The aim of this experiment is to find the share of Sc replaced by Al at which ScN (rock salt) has a maximum zone-centre vibration frequency of 554 cm⁻¹, with a tolerance of 9 cm⁻¹. The runs use PBEsol in VASP. We can perform runs at 0, 25, 50, 75 and 100 %, but at no other settings.

Starting at 0 %, the result is 535 cm⁻¹. At the outer end of the range, the first run fell short of the target. This leaves one direction open, and the protocol continues with 50 %. The value obtained there is 630 cm⁻¹. Between 0 % and 50 % the value crosses the target. Trying 25 %, a setting in that interval, gives 560 cm⁻¹. With this the target of 554 cm⁻¹ is met within the tolerance, and the search is complete. An exact value of 554 cm⁻¹ would, by interpolation, lie at about 19.0 %.